## Searching among crystals with the fluorite structure for a wanted minimum optical phonon frequency

The task is to find, among 9 crystals with the fluorite structure, a crystal with a minimum optical phonon frequency of 272.59 cm⁻¹, give or take 7.00 cm⁻¹. Calculations with LDA, carried out in CP2K, are made for one candidate after another.

Below, the candidates are listed together with their mean atomic mass, which is already known.

| candidate | mean atomic mass (u) |
|---|---|
| NiGe2 | 67.98 |
| CuN2 | 30.52 |
| LaN2 | 55.64 |
| NiSi2 | 38.29 |
| ZrO2 | 41.07 |
| GePb2 | 162.34 |
| CoGe2 | 68.06 |
| CoSi2 | 38.37 |
| TiH2 | 16.63 |

For crystals with the fluorite structure, earlier results suggest that the mean atomic mass and the minimum optical phonon frequency tend to move in opposite directions: a higher mean atomic mass mostly comes with a lower minimum optical phonon frequency. This guides the choice of candidates.

Taking GePb2 first, we obtain 73.38 cm⁻¹.

That result is too low, so a crystal with a lower mean atomic mass comes next: NiGe2, whose mean atomic mass is 67.98 u. It gives 177.63 cm⁻¹.

Since the value lies below the target, we turn to a crystal with a lower mean atomic mass, namely LaN2 with 55.64 u, and obtain 235.15 cm⁻¹.

A linear estimate from the last two results places the target at a mean atomic mass of roughly 47.61 u. Among those left, ZrO2, with 41.07 u, is nearest, and its result is 268.40 cm⁻¹.

This is within the tolerance around the target of 272.59 cm⁻¹, so the crystal sought has been found.